## Screening point defects in crystals that contain germanium by maximum gap near the Fermi level

We search 10 point defects in crystals that contain germanium for a maximum gap near the Fermi level of 0.602 eV, within 0.100 eV. Candidates are calculated one by one with HSE06 in VASP 6.6.1.

From earlier calculations, the candidates have these distances to the site's neighbours:

```
candidate	crystal structure	defect	mean distance to neighbours (Å)
GeN2	Pa-3	Ga-doped, cell of 24 atoms	2.050
GeO2	P3_121	16.7% Se	2.306
MgGeO3	R-3	16.7% S	2.518
CdGeAs2	I-42d	Al-doped, cell of 40 atoms	2.447
Mg8SiGe3	Pm-3m	P-doped, cell of 24 atoms	2.775
MgCu2GeTe4	I-42m	5% As	2.431
CuAgHgGeTe4	I-4	Cd-doped, cell of 40 atoms	2.866
Zr3GeO8	I-42m	S-doped, cell of 24 atoms	2.492
Ge2TeSe	–	25% Br, sheet	2.980
In2Ge2O7	C2/m	25% Si	1.637
```

Earlier results on point defects in crystals that contain germanium show distance to the site's neighbours and maximum gap near the Fermi level moving in opposite directions in most cases. So a larger distance to the site's neighbours points to a smaller maximum gap near the Fermi level.

The first candidate is S-doped Zr3GeO8. Its maximum gap near the Fermi level comes out as 3.946 eV. The result exceeds the target, so a larger distance to the site's neighbours is needed. Ge2TeSe with 25% Br has 2.980 Å and gives 0.593 eV. The target was 0.602 eV, and this crystal meets it. We stop after two runs.